Finding the share of B replaced by Sn that gives BP (wurtzite) a set lattice parameter a

We calculate the lattice parameter a of BP (wurtzite) with r2SCAN in VASP 6.6.1 at several values of the share of B replaced by Sn until it equals 3.26 Å within 0.01 Å. Runs can be made at 0, 2.78, 4.17 and 6.25 % only.

Start at 2.78 %, which gives 3.22 Å.

Too low, so a probe at 4.17 % follows and gives 3.23 Å.

Right direction, not far enough, so 6.25 % is next: 3.26 Å.

This lies within the tolerance. Done after three runs.